The question considered here is the strain along [0001] under uniaxial stress at which ZrZnP (P-62m) attains a volume per atom of 16.293 Å³, with a tolerance of 0.010 Å³. Calculations with PBE, carried out in Quantum ESPRESSO, are used to answer it. Calculations are available only at -1.2, 0, +1.2 and +2.4 %.

The first run, at 0 %, gives 16.228 Å³. So far the result is too low. It is known that stretching a crystal usually gives it more volume. The search therefore moves to +1.2 %, and the result there is 16.294 Å³. This is within the tolerance of the target, and the search ends here.